Here is the question. At which biaxial strain in the (0001) plane does the maximum zone-centre phonon frequency without LO shift of ZnSiN2 (R3m) reach 1038 cm⁻¹, within 3 cm⁻¹? We answer it with PET-OMat-S+D3(BJ) calculations in UPET. Nothing between the listed points is computed. The available settings are -2.4, -1.2, 0, +1.2 and +2.4 %.

At 0 %, the first run gives 1012 cm⁻¹. The result is too low. We need a second point to see the trend. At -2.4 % we get 1037 cm⁻¹. That result falls inside the tolerance. The search ends here, with two runs in total.